The volume per atom of GaP (zinc blende) is to be brought to 24.6 Å³, within 0.4 Å³, by choosing the share of P replaced by Sb. Calculations use MS-PBEl in VASP. Only the settings 0, 25, 50, 75 and 100 % are available for calculation.

At 25 %, the first run yields 22.6 Å³. The value lies too low. To find which way to go, the next run is at 0 %, and it gives 20.7 Å³. A straight line through the last two runs reaches the target at about 51 %. The nearest available setting is 50 %, which gives 24.7 Å³. The deviation from 24.6 Å³ is within the tolerance. In total, the search took three runs.